Finding the biaxial strain in the (001) plane that gives Ti2SiGe (Pmmm) a chosen mean nearest-neighbour distance

We want to find the biaxial strain in the (001) plane at which Ti2SiGe (Pmmm) has a mean nearest-neighbour distance of 2.604 Å, with a tolerance of 0.002 Å. To do this, we run PBEsol calculations in SIESTA at several settings. Runs were not possible at arbitrary settings. We could use -1.5, -1, -0.5 and 0 % and no others.

At -1 %, the starting point, the calculation yields 2.592 Å. The result so far is too low. Since stretching a crystal usually moves its atoms apart, the next setting should lie on the side that corrects this, so we ran -0.5 %, which gave 2.605 Å. This meets the target within the tolerance, and the search stops here. All together, two runs were made. An interpolation between the runs suggests that about -0.538 % would give exactly 2.604 Å.